Our goal is a mean nearest-neighbour distance of 2.476 Å for GaIn2As3 (Cm), within 0.005 Å, and the setting we can change is the share of In replaced by Al. We find it by running PBE calculations in the unnamed code. To answer this, we work with a short list of settings: 0, 12.5, 62.5, 75 and 100 %. No other settings can be used for the runs.

The first run, at 0 %, gives 2.569 Å. With 12.5 %, the next run gives 2.545 Å. We chose this setting because the first run, made at one end of the range, gave a value that was too high, which leaves only the settings on one side.

A straight line through the last two runs reaches the target at about 48 %. The nearest setting available is 62.5 %, and it gives 2.499 Å. The last step went the right way but not far enough, so the next run is at 100 %, further on. It gives 2.478 Å. This is within the tolerance, so we stop. In total the search needed four runs.